Out of 8 crystals of space group P2/m that contain chlorine, we want the one with a band gap of 4.7 eV, within 0.1 eV. Candidates are calculated in turn with LDA, using FLEUR MaX-R8.1. Before these calculations, the structures had been relaxed with PBE+D3(BJ).

We already have the mean atomic mass of each candidate, shown below.

```json
[
  {"candidate": "YCuCl4", "mean atomic mass (u)": 49.0},
  {"candidate": "InCuCl4", "mean atomic mass (u)": 53.4},
  {"candidate": "GaCuCl4", "mean atomic mass (u)": 45.8},
  {"candidate": "CaMgCl4", "mean atomic mass (u)": 34.4},
  {"candidate": "CaZnCl4", "mean atomic mass (u)": 41.2},
  {"candidate": "ScCuCl4", "mean atomic mass (u)": 41.7},
  {"candidate": "ZnCdCl4", "mean atomic mass (u)": 53.3},
  {"candidate": "AlCuCl4", "mean atomic mass (u)": 38.7}
]
```

Earlier results for crystals of space group P2/m that contain chlorine show that those with a higher mean atomic mass mostly have a smaller band gap. We use this to choose the next candidate. Starting with AlCuCl4, we get 1.6 eV. Too low, which points to a lower mean atomic mass. CaMgCl4, at 34.4 u, gives 4.6 eV. That matches the target 4.7 eV within the tolerance, so this is the crystal we wanted.